This record covers a search among 15 crystals that contain aluminium for a minimum direct gap of 4.9 eV within 0.2 eV. The minimum direct gap of each candidate was calculated individually, using HSE06+D3(BJ) in the unnamed plane-wave code. The crystal structures had been relaxed with PBEsol beforehand. Known values of the mean atomic mass for the candidates are tabulated below.

| candidate | structure | mean atomic mass (u) |
|---|---|---|
| LuAl2GaO6 | Cm | 39.5 |
| RbKAl2Br8 | Cmmm | 68.1 |
| AlGa2SbP2 | Imm2 | 58.4 |
| RbKAl2F8 | Cmmm | 27.5 |
| Al5SbAs2P2 | Imm2 | 46.8 |
| Al3InN4 | C2/m | 31.5 |
| Al2O3 | R3m | 20.4 |
| AlN | wurtzite | 20.5 |
| Sc3AlN4 | R-3m | 27.2 |
| Al2O3 | R-3 | 20.4 |
| InAlN2 | P3m1 | 42.5 |
| Zn3AlInO6 | R3m | 39.4 |
| ScAlO3 | R-3c | 24.0 |
| AlN | NiAs type | 20.5 |
| RbKAl2Cl8 | Cmmm | 38.5 |

Previous results for crystals that contain aluminium had shown that a higher mean atomic mass was mostly accompanied by a smaller minimum direct gap, and the next pick was based on this. AlGa2SbP2 was calculated first. Its minimum direct gap came out at 1.5 eV. The value was below the target. RbKAl2Cl8 followed, with a lower mean atomic mass of 38.5 u, and yielded 5.1 eV. The requirement was met, and no further crystals were examined.